Which thickness of a film with (100) faces brings the band gap of BaLi2GeS4 (I-42m) to 2.593 eV, within 0.030 eV, was established by successive r2SCAN calculations with the unnamed code. Calculations are available only at 6.7, 10, 13.4 and 16.7 Å, so the search is confined to these settings.

The value obtained at 6.7 Å, the starting point, is 3.144 eV. With the first run placed at one end of the range of settings and its result too high, the remaining candidates all lay on one side, and the following run, at 13.4 Å, gave 2.610 eV. That result falls within the tolerance, which brought the search to an end.